The task is to find the biaxial strain in the (0001) plane at which Mg2ZnO3 (P-3m1) has a density of 4.884 g/cm³, to within 0.020 g/cm³, using calculations with r2SCAN+D4 in the unnamed code. The calculations in this exercise can only be run at the following settings: -2.4, -1.2, 0, +1.2 and +2.4 %.

Our first run is at +2.4 %, and it comes out at 4.623 g/cm³.

Our current result is too low, and we know that stretching a crystal usually lowers its density. This tells us which side of the range to search, and the next run, with 0 %, gives 4.790 g/cm³.

The linear estimate based on the last two runs is about −1.4 %. Since −1.2 % is the nearest setting we have, we run there and find 4.878 g/cm³.

That is close enough to the target of 4.884 g/cm³, and the search stops after three runs.